This search concerns Mg2Ga3InO8 (R-3m). We want the biaxial strain in the (0001) plane at which its band gap is 2.497 eV, within 0.010 eV. All runs use PBEsol in VASP 6.6.1. The available settings are -1.6, -0.8, 0, +0.8 and +1.6 %. No other values can be used.

The search starts at 0 %, with a result of 2.646 eV. The value is too high. We do not yet know the direction. A second run at −1.6 % gives 2.758 eV.

A straight line through the last two runs reaches the target at about +2.13 %. The nearest available setting is +1.6 %. It gives 2.503 eV. That meets the target of 2.497 eV. No more runs are needed.